Which of 12 crystals of three elements has a minimum direct gap of 1.161 eV within 0.200 eV is determined by optB88-vdW calculations in SIESTA, one candidate at a time. The candidates, with their known mean atomic mass:

```
candidate  structure  mean atomic mass (u)
AlGa2N3        I-4m2                  34.7
BaBrF         P4/nmm                  78.7
Sr2IN           R-3m                  79.0
Mg3CdTe4       P-43m                  87.0
Li2WO4        spinel                  37.4
ZnCdSe2          R3m                  83.9
LaSiO           R-3m                  61.0
Ga4As3P         Amm2                  66.8
NbGaO4         P-4m2                  37.8
Mg2ZnO3       I4/mmm                  27.0
Sc2Ge2Te5      P-3m1                  97.0
AuTeI         P2_1/c                 150.5
```

Among crystals of three elements, a higher mean atomic mass has mostly gone with a smaller minimum direct gap in earlier results. The search uses this as a guide. The search begins with BaBrF, at 5.226 eV. This is too high, so a crystal with a higher mean atomic mass is next: AuTeI, at 150.5 u. It gives 0.513 eV. The value is below the target. A candidate with a lower mean atomic mass, Sc2Ge2Te5 at 97.0 u, gives 0.784 eV. The result is too low. Next is Mg3CdTe4, whose mean atomic mass is lower (87.0 u), giving 1.860 eV. Search outcome: none found. The rule guiding the search, together with the values obtained so far, points to a mean atomic mass from 87.0 u to 97.0 u. None of the remaining candidates lies in this interval. The nearest value, 0.784 eV, was obtained for Sc2Ge2Te5.